### Screening of crystals of four elements for a prescribed formation energy

Objective: identify which of 10 crystals of four elements has a formation energy of -2.8135 eV/atom, within 0.1000 eV/atom. The formation energy is calculated for one candidate at a time with r2SCAN in GPAW. The following table gives the mean atomic mass of every candidate, which is available in advance.

```
candidate	structure	mean atomic mass (u)
CaZrPI	R3m	72.3
Ca2GaCuSe4	I-42m	66.2
SrTi3Pb2O9	Amm2	52.6
YSc2In2N5	C2/c	47.8
LaYSc2O6	P4/mmm	41.4
GeBi2Te2S2	I-4m2	115.7
K5PS4Cl2	Amm2	35.5
TaSi5Ge3C3	Cm	47.9
In2Ag2Te3S	C2	107.5
Al5In3As4P4	P1	56.4
```

Selection rule, valid for crystals of four elements: a higher mean atomic mass mostly indicates a higher formation energy, according to earlier results. Starting with In2Ag2Te3S, the calculation yields a formation energy of -0.4156 eV/atom. Above target. Selecting a lower mean atomic mass: SrTi3Pb2O9, mean atomic mass 52.6 u, result -2.8213 eV/atom. This crystal meets the criterion, which concludes the search.